### Setting the volume per atom of ReMoSeS3 (P3m1) by means of biaxial strain in the (0001) plane

This section looks for the biaxial strain in the (0001) plane that gives ReMoSeS3 (P3m1) a volume per atom of 18.23 Å³, within 0.05 Å³. All runs use PBE+D3(BJ) in VASP. Calculations are available only at 0, +1.2, +2.4 and +3.6 %.

A first calculation at 0 % yields 17.65 Å³. A result that is too low calls for a change of setting. The change is chosen because stretching a crystal usually gives it more volume. +1.2 % is taken next. It yields 17.94 Å³. A linear estimate gives about +2.4 %. The run is made at +2.4 %, as close as the settings allow. The result is 18.24 Å³. This is within the tolerance. The search ends here.